I had 10 crystals of space group Cm and wanted one with a maximum zone-centre phonon frequency without LO shift of 371.12 cm⁻¹, give or take 20.00 cm⁻¹. Using SevenNet-0 in SevenNet, I calculated the maximum zone-centre phonon frequency without LO shift for one candidate after another. I started from earlier calculations, which provide the volume per atom of every candidate, as listed below.

```
candidate  volume per atom (Å³)
Al4As3P                  22.785
Al2In3BN6                12.356
Y2SiGeO7                 14.001
Lu2HfSiO7                14.190
Cd2CuGeO4                14.279
MgCo3O4                  12.294
Sc2SiGeO7                12.336
La2SiGeO7                15.610
AlGa5Sb5N                27.210
Ga2Se2S                  24.892
```

Earlier results offer a useful hint for crystals of space group Cm. Those with a larger volume per atom mostly have a lower maximum zone-centre phonon frequency without LO shift, so I chose with that in mind. The first candidate is La2SiGeO7, and its maximum zone-centre phonon frequency without LO shift comes out as 930.36 cm⁻¹. Since the value is too high, I chose AlGa5Sb5N, with a volume per atom of 27.210 Å³, which is larger. The result is 368.86 cm⁻¹. With this, the search is over: this crystal is the one I was after.